This section finds the share of Zr replaced by Hf giving ZrInC2 (P2/m) a formation energy of 0.3833 eV/atom, within 0.0020 eV/atom, using PBEsol calculations in VASP 6.6.1. No runs are provided outside the set 0, 33.3, 66.7 and 100 %.

At 33.3 %, the first calculation yields 0.3969 eV/atom.
Too high. To find the direction, the next run is made at 100 %, giving 0.3697 eV/atom.
Fitting a straight line to the last two results puts the target near 67 %. The run at 66.7 %, the closest available setting, gives 0.3819 eV/atom.
The result matches 0.3833 eV/atom within the tolerance. The search ends after three runs.